The target is a volume per atom of 36.07 Å³ for SrTe (rock salt), within 0.06 Å³. The setting to vary is the biaxial strain in the plane normal to [111]. Each run uses PBEsol in the unnamed code. Only the following settings can be computed: -2.08, -0.83, 0, +0.42, +2.08 and +2.5 %.

At +2.5 %, the first run yields 36.98 Å³. The value so far is too high. We know that stretching a crystal usually gives it more volume. The next setting is therefore +2.08 %. It gives 36.83 Å³. A linear estimate puts the target at about -0.05 %. The closest setting we can use is 0 %. This yields 36.05 Å³. This is within the tolerance. The search ends.